This search covers 9 crystals that contain ruthenium. The aim is a density of states near the Fermi level of 0.715 states/eV per atom, with a tolerance of 0.030 states/eV per atom, and the density of states near the Fermi level is computed with LDA (VWN) in FLEUR MaX-R8.1 for one candidate at a time. The crystal structures were relaxed beforehand with PBE, a different method from the one used for these values. To guide the choice, the table gives the mean atomic mass of every candidate, which we already have.

```
candidate  structure  mean atomic mass (u)
ZrRuN2         P-3m1                  55.1
TiRu       CsCl type                  74.5
IrRu4          P-3m1                 119.3
NbRuO4          Cmmm                  43.0
TaRu          P4/mmm                 141.0
FeRu            Cmmm                  78.5
RuW2           P-3m1                 156.2
RuW           P4/mmm                 142.5
Pt2Ru           Immm                 163.7
```

Earlier results for crystals that contain ruthenium show that those with a higher mean atomic mass mostly have a higher density of states near the Fermi level. We use this to guide the choice of candidates. A first run for RuW2 yields 1.299 states/eV per atom. Since the value is too high, we picked FeRu, which has a lower mean atomic mass of 78.5 u. The result is 1.411 states/eV per atom. This is a step away from the target. FeRu does not follow the rule of thumb, so the mean atomic mass cannot be the whole story. Since the value is too high, we picked NbRuO4, which has a lower mean atomic mass of 43.0 u. The result is 0.658 states/eV per atom. From a linear estimate through the last two points, the target corresponds to a mean atomic mass near 45.7 u. The closest candidate left is ZrRuN2, at 55.1 u, which yields 0.730 states/eV per atom. That matches the target of 0.715 states/eV per atom within the tolerance, and the search ends after four runs.